We sought the thickness of a film with (001) faces at which the density of states near the Fermi level of HfSi (Pnma) reaches 0.92 states/eV per atom within 0.02 states/eV per atom, using PBE calculations in VASP. Calculations are available only at the following settings: 5.2, 7.9, 10.5 and 13.1 Å.

An initial calculation at 7.9 Å yields 0.77 states/eV per atom. This lies below the target. A second run at 13.1 Å, needed to determine the direction of change, yields 0.61 states/eV per atom. The last step went in the wrong direction, so the next run was made on the other side, at 5.2 Å. It gives 0.93 states/eV per atom. This agrees with the target of 0.92 states/eV per atom within the tolerance, and the search ends after three runs.

The calculations described above are listed in the following table in the order in which they were performed.

| thickness (Å) | DOS within 0.2 eV of the Fermi level (states/eV per atom) |
|---|---|
| 7.9 | 0.77 |
| 13.1 | 0.61 |
| 5.2 | 0.93 |